### A crystal with the wanted change in volume per atom among point defects in crystals that contain tin

Which of these 13 point defects in crystals that contain tin has a change in volume per atom of 0.7 %, within 0.1 %? The change in volume per atom is calculated with GFN1-xTB in tblite, one candidate at a time. Earlier calculations have already provided the distance to the site's neighbours for all candidates. They are:

```
candidate  crystal structure                                                                defect  mean distance to neighbours (Å)
Ge6SnC                  P3m1                                            In-doped, cell of 32 atoms                           2.4119
Si7SnC8                   Cm                                             N-doped, cell of 32 atoms                           1.9626
Si5Sn3                   R3m  Sb-doped, +1.6% biaxial strain in the (0001) plane, cell of 32 atoms                           2.6663
Si2Ge9Sn                P3m1                                            Bi-doped, cell of 48 atoms                           2.6754
Si3Ge4Sn          I2_12_12_1                                            Sb-doped, cell of 32 atoms                           2.6300
SiGe2Sn                 P3m1                                                              12.5% Bi                           2.6824
GeSn                    Imm2                                             P-doped, cell of 30 atoms                           2.5539
Ge7Sn                     Cm                                            Ga-doped, cell of 32 atoms                           2.5274
Ge2Sn                   P3m1                                             B-doped, cell of 24 atoms                           2.2543
Si4Ge5Sn                 R3m                                            Sb-doped, cell of 30 atoms                           2.6817
Si3Ge3Sn2               P3m1                    16.7% Al, −1.5% biaxial strain in the (0001) plane                           2.5102
Si4SnC5                  R3m                                            Ge-doped, cell of 70 atoms                           2.0300
SiGeSn                  P3m1                                            Bi-doped, cell of 36 atoms                           2.7437
```

In earlier results for point defects in crystals that contain tin, the ones with a larger distance to the site's neighbours have mostly had a larger change in volume per atom too. We use this to pick the next candidate.

1. First up is Sb-doped Si5Sn3. Its change in volume per atom comes out at -0.3 %.
2. The result is below the target, so the next candidate should have a larger distance to the site's neighbours. Bi-doped SiGeSn, with 2.7437 Å, comes out at 1.6 %.
3. Going by a linear estimate through the last two results, the target needs a distance to the site's neighbours of about 2.7070 Å. Next is SiGe2Sn with 12.5% Bi, closest at 2.6824 Å, which gives 0.7 %.

This is the crystal the search was after, found after three runs.